Adjusting share of Cd replaced by Mg to reach a chosen band gap in Cd4HgSe4S (R3m)

The question was at which share of Cd replaced by Mg the band gap of Cd4HgSe4S (R3m) came to 0.626 eV, within 0.020 eV. This was answered by PBEsol calculations in VASP. The runs were limited to 37.5, 50, 75 and 100 %. No other settings were possible.

Run 1 was made at 50 % and gave 0.446 eV.

Too low. With only one point the direction was not known, so a second run followed at 100 %, giving 0.786 eV.

Fitting a straight line to the last two runs gave about 76 %. The closest setting on hand, 75 %, was run next and gave 0.639 eV.

That met the target within the tolerance. The search was closed after three runs.